The question now is at which pressure the volume per atom of SnPbBi2 (R3m) reaches 29.031 Å³, to within 0.200 Å³. I answer it with LDA calculations in VASP. Keep in mind that the only settings I am able to compute are 0, 2, 4 and 6 GPa.

I begin at 0 GPa, which gives 31.332 Å³. The value so far is too high. Since pressure lowers the volume per atom, I move to 4 GPa, which gives 29.129 Å³. The result lies within the tolerance of the target, so I am done after two runs.